Finding the thickness of a hydrogen-capped film with (11-20) faces that gives SiGe (R-3m) a target ionisation energy

At which thickness of a hydrogen-capped film with (11-20) faces does the ionisation energy of SiGe (R-3m) come to 4.75 eV, within 0.02 eV? To answer this, PBE calculations are run in GPAW at several settings. Calculations are possible at 4, 6, 7.9 and 9.9 Å. Settings in between these values are not covered.

The first run, at 9.9 Å, gives 4.57 eV. The first run used the setting at one end of the available range, and its result was too low. Only settings on one side of it remain, so the next run uses 6 Å, which gives 4.76 eV. That is close enough to the target of 4.75 eV, and the search stops after two runs.